## Finding the biaxial strain in the (001) plane that gives Fe5Ni3Pt2 (P4/mmm) the wanted in-plane stress

What we want is the biaxial strain in the (001) plane at which Fe5Ni3Pt2 (P4/mmm) has an in-plane stress of −1.56 GPa, give or take 0.30 GPa. To find it, we run PET-OMat-S calculations in UPET. Before guessing, remember that the setting can only be -1, -0.5, +0.5 and +1 %, because those are the runs we are able to do.

At +1 %, the first calculation comes out at 2.59 GPa.

With the value too high, and given that more stretching needs more tensile stress, the next setting to try is −0.5 %. It gives −1.38 GPa.

Here the result is inside the tolerance, and the search is done after two runs.